### Target ionisation energy of GaInTe5 (I-4): scan over thickness of a film with (100) faces

The question was at which thickness of a film with (100) faces the ionisation energy of GaInTe5 (I-4) would come to 5.385 eV, with a tolerance of 0.010 eV. Calculations with PBEsol in GPAW 26.7.0 were used to answer it. Runs could be carried out only at 4, 7.9, 11.9 and 15.9 Å.

Starting at 7.9 Å, the calculation returned 5.320 eV. The value was below the target. Since a single run gave no direction, we tried 11.9 Å next, which gave 5.357 eV. The result improved but still missed the target, so the search moved further, to 15.9 Å, giving 5.385 eV. With this result inside the tolerance, the search was complete after three runs.